For V4Co4N (Imm2), the question was which strain along [010] under uniaxial stress would bring the volume per atom to 11.095 Å³, within 0.004 Å³. Runs with PET-OMat-S in UPET were made to settle it. Runs could be carried out only at -3, -2, -1 and 0 %, so the search was restricted to these settings.

We began at 0 % and obtained 11.151 Å³. At this stage the value was too high. It is known that stretching a crystal usually gives it more volume. The search therefore continued with -2 %, and the result was 11.097 Å³. With the result inside the tolerance around the target of 11.095 Å³, the search finished after two runs.